Picking from crystals of space group P3m1 that contain oxygen by mean nearest-neighbour distance

Target mean nearest-neighbour distance: 1.996 Å, within 0.010 Å. Candidates: 16 crystals of space group P3m1 that contain oxygen. Calculated one by one, LDA, SIESTA 5.4.2.

Each candidate's mean atomic mass is already available. Here it is.

| candidate | mean atomic mass (u) |
|---|---|
| MgZn2O3 | 33.84 |
| VPbCO | 71.54 |
| Mg2Zn3Cd3O8 | 44.37 |
| MgZnCd2O4 | 47.31 |
| Zn3SnO4 | 47.36 |
| ZnCdO2 | 52.45 |
| ZrHfSO | 79.44 |
| GePbCO | 76.96 |
| MgBeO2 | 16.33 |
| BaGeCO | 59.49 |
| LiPO2 | 17.48 |
| ZnCuO2 | 40.23 |
| Si3GeO8 | 23.74 |
| Mg4SiSnO8 | 26.57 |
| Hf3SnO8 | 65.18 |
| Mg4SiGeO8 | 23.28 |

We pick using a trend seen before in crystals of space group P3m1 that contain oxygen. Those with a higher mean atomic mass mostly have a larger mean nearest-neighbour distance. The trend is not assumed beyond crystals of space group P3m1 that contain oxygen.

1. First candidate: ZnCuO2. Mean nearest-neighbour distance: 1.919 Å.
2. Too low a result points to a higher mean atomic mass, and Zn3SnO4, at 47.36 u, is calculated next, yielding 1.991 Å.

This crystal is the one we wanted. Search done after two runs.